Here the question is which crystal among 17 films that contain oxygen reaches an ionisation energy of 7.41 eV, within 0.20 eV. We calculate the ionisation energy candidate by candidate with PBEsol in VASP. For every candidate the mean nearest-neighbour distance is known from earlier calculations, and the table below summarises these values.

```
candidate         crystal structure                     film  mean nearest-neighbour distance (Å)
ZrHfO4(010)                  P2_1/m                    5.2 Å                                2.006
HfTiO4(100)                      C2                    9.7 Å                                1.883
Mg5ZnO6(010)                   Cmmm                   19.0 Å                                2.100
NbCuO3(11-20)                  R-3c                    7.7 Å                                1.871
MgO(11-20)                 wurtzite                    6.6 Å                                1.922
Na2Li8O5(111)                     –  13 Å, Na at the surface                                2.006
La2ZnNiO6(11-20)                R-3                    5.5 Å                                1.955
Cd2SnO4(010)                   Pbam                   14.9 Å                                2.115
HfO2(001)                    rutile                    9.6 Å                                1.965
LaTaO4(010)                  Cmc2_1                   22.0 Å                                2.021
Ag2CO3(001)                  P2_1/m                   14.8 Å                                1.570
LiCuO2(100)                    C2/m                    7.5 Å                                1.886
SrNiO2(001)                    Cmcm                    7.4 Å                                2.006
ZrGeO4(010)                  P2_1/c                    7.0 Å                                1.872
HfZn2SnO6(010)               P2_1/c                   10.7 Å                                1.976
Mg2SnO4(010)                   Pbam                    4.9 Å                                1.915
TiO2(110)                  P4_2/mnm                    6.5 Å                                1.848
```

Earlier results for films that contain oxygen show that those with a larger mean nearest-neighbour distance mostly have a lower ionisation energy, and we use this to guide the choice of candidates.

1. Our first choice is Mg2SnO4(010). Its ionisation energy is 6.23 eV.
2. That falls short of the target, so we move to NbCuO3(11-20), which has a smaller mean nearest-neighbour distance of 1.871 Å. The calculation gives 5.65 eV.
3. The rule of thumb fails for NbCuO3(11-20), whose result lies further from the target than before. The mean nearest-neighbour distance alone does not settle the matter, and we carry on. Because the value is below the target, we look for a smaller mean nearest-neighbour distance and take TiO2(110) (1.848 Å). Its result is 7.53 eV.

With this result the search is over, because this crystal is the one being sought.